# A chosen elastic constant C11 sought among crystals of space group P4/mmm that contain oxygen

Calculations with PBEsol in VASP were used to find, among 15 crystals of space group P4/mmm that contain oxygen, one whose elastic constant C11 is 271.13 GPa, within 5.00 GPa. One candidate was calculated at a time. The mean nearest-neighbour distance of each candidate is known from earlier calculations and is listed below.

| candidate | mean nearest-neighbour distance (Å) |
|---|---|
| BaTi2SnO6 | 2.124 |
| CsNaNb2O6 | 2.173 |
| RbHf2GaO6 | 2.063 |
| Sr2NbAlO6 | 2.078 |
| MgZn3O4 | 2.122 |
| LuYAl2O6 | 1.976 |
| Ba2NbFeO6 | 2.138 |
| Ba2MnCrO6 | 2.104 |
| Y2ScAlO6 | 2.028 |
| LuBi2BrO4 | 2.389 |
| ScPb2SbO6 | 2.159 |
| Mg2HfTiO6 | 2.069 |
| Ba2TiPbO6 | 2.182 |
| LiAlO2 | 1.855 |
| Mg3ZnO4 | 2.102 |

For crystals of space group P4/mmm that contain oxygen, a larger mean nearest-neighbour distance has been found in earlier results to go mostly with a lower elastic constant C11. The choice was guided by this.

1. The search was started with BaTi2SnO6, which gave 312.39 GPa.
2. Too high a result was obtained, and the next candidate, Ba2TiPbO6, was picked for its larger mean nearest-neighbour distance of 2.182 Å. Its result is 267.95 GPa.

This lies within the tolerance, and the search was stopped after two runs, with this crystal as the result.